Among 9 films that contain sodium we look for a crystal whose maximum atomic spin moment is 2.4 μB to within 0.1 μB. Each candidate is calculated separately with PBE, using the unnamed plane-wave code.

The mean nearest-neighbour distance of each candidate is known from earlier calculations and is listed below.

| candidate | crystal structure | film | mean nearest-neighbour distance (Å) |
|---|---|---|---|
| NaNdS2(11-20) | R-3m | 4.1 Å | 2.658 |
| Na5La3Sm2O10(110) | – | 8 Å, Sm at the surface | 2.276 |
| Na2CoRuO4(010) | C2/m | 6.1 Å | 2.028 |
| NaCr2S4(110) | P2/m | 14.9 Å | 2.395 |
| NaLaNi2O4(010) | Amm2 | 9.1 Å | 1.965 |
| Na5La3Dy2O10(110) | – | 8 Å, Dy at the surface | 2.254 |
| Na2CoSnO4(010) | C2/m | 4.7 Å | 2.055 |
| NaFeO2(11-20) | R-3m | 4.6 Å | 1.992 |
| Na2FeCoF6(110) | C2/m | 8.9 Å | 2.041 |

Earlier results for films that contain sodium show that those with a larger mean nearest-neighbour distance mostly have a larger maximum atomic spin moment. This guides the choice of candidates.

For NaNdS2(11-20), chosen first, the result is 3.0 μB.

This is too high, so a crystal with a smaller mean nearest-neighbour distance is taken next: Na5La3Sm2O10(110), with 2.276 Å. It gives 4.9 μB.

With Na5La3Sm2O10(110), the value went in the wrong direction. The mean nearest-neighbour distance evidently does not decide the result on its own, and the search goes on. Since the value exceeds the target, we turn to a crystal with a smaller mean nearest-neighbour distance, NaLaNi2O4(010) (1.965 Å). Its result is 0.5 μB.

Linear estimate from the last two results: the target should lie at a mean nearest-neighbour distance near 2.099 Å. The closest remaining candidate is Na2CoSnO4(010), with 2.055 Å. Its result is 2.4 μB.

Its result lies within the tolerance, so this is the crystal that was looked for.